Target: a density of 3.11 g/cm³ ± 0.01 g/cm³ for KYS2 (R-3m). The setting varied is pressure, and each run is a PBE calculation in ABINIT. The available settings are limited to 0, 1, 2 and 3 GPa.

The first run, at 0 GPa, gives 3.05 g/cm³. The value so far is too low. Since pressure raises the density, the next run used 2 GPa, which gave 3.18 g/cm³.

Drawing a straight line through the last two results puts the target near 0.9 GPa. At 1 GPa, the nearest setting available, the value is 3.11 g/cm³. As this is close enough to the target of 3.11 g/cm³, no further runs were needed.